### The elastic constant C12 of crystals that contain magnesium and a search for a target value

We look for an elastic constant C12 of 116 GPa, within 4 GPa, among 10 crystals that contain magnesium. The elastic constant C12 is calculated with PET-OMAD-S in UPET, one candidate at a time.

Earlier calculations give the mean nearest-neighbour distance of each candidate. Here they are.

```
candidate      structure  mean nearest-neighbour distance (Å)
MgAl2        cubic Laves                               2.8554
MgCd5Te3Se3         P3m1                               2.6932
Mg3Cu3As4          P-43m                               2.4901
Mg2Cd2HgTe5          R3m                               2.7990
Mg2CuAsP            P3m1                               2.5223
MgGeN2              R-3m                               2.0790
Mg3Cu3Bi4          P-43m                               2.7471
Mg3ZnGe2O8          R-3m                               1.8702
CsMgBi            P4/nmm                               3.2760
KMgSb             P4/nmm                               3.1340
```

We can lean on earlier results for crystals that contain magnesium. In those, crystals with a larger mean nearest-neighbour distance mostly had a lower elastic constant C12. The choice follows this trend.

Our first calculation is for Mg3Cu3As4. It gives 61 GPa.

That is too low. So next we pick a crystal with a smaller mean nearest-neighbour distance: Mg3ZnGe2O8, at 1.8702 Å. It gives 114 GPa.

The search is over after two runs: this crystal is the one we were looking for.